Determination of the strain along [100] under uniaxial stress yielding a specified transverse strain for Fe2Co6NiSi3 (I4/mmm)

A transverse strain of 0.4 %, within 0.1 %, was sought for Fe2Co6NiSi3 (I4/mmm) by varying the strain along [100] under uniaxial stress. All runs were performed with PBEsol in VASP. No settings other than -2, -1, +1 and +2 % can be used in the calculations.

The calculation at -2 %, the first of the series, gave 0.8 %. Because a crystal that is stretched in one direction usually shrinks across it, a value that is too high indicates on which side the next setting should lie. Accordingly, +1 % was tried, with a result of -0.4 %.

A straight line through the last two runs reaches the target at about -1.0 %. The nearest available setting, -1 %, gave 0.4 %. The value agrees with the target of 0.4 % within the tolerance, and the search was therefore stopped after three runs.

All runs are summarized below in chronological order.

| strain (%) | transverse strain (%) |
|---|---|
| -2 | 0.8 |
| 1 | -0.4 |
| -1 | 0.4 |